**Pressure as a handle on the mean nearest-neighbour distance of MgZnO2 (C2/m)**

So, for MgZnO2 (C2/m), we're looking for the pressure where the mean nearest-neighbour distance comes out at 2.082 Å, within 0.002 Å. Each run is an r2SCAN calculation in the unnamed plane-wave code. Before guessing, remember that the setting can only be 0, 2.5, 5, 7.5 and 10 GPa, because those are the runs we are able to do.

We start at 0 GPa and get 2.108 Å. We are too high at this point. The physics helps here: pressure usually brings the atoms closer together. So we move to 5 GPa, and that gives 2.090 Å.

A linear estimate from the last two runs points to about 7.2 GPa. Taking the nearest available setting, 7.5 GPa, we get 2.081 Å. So we are within the tolerance of the target and can stop here.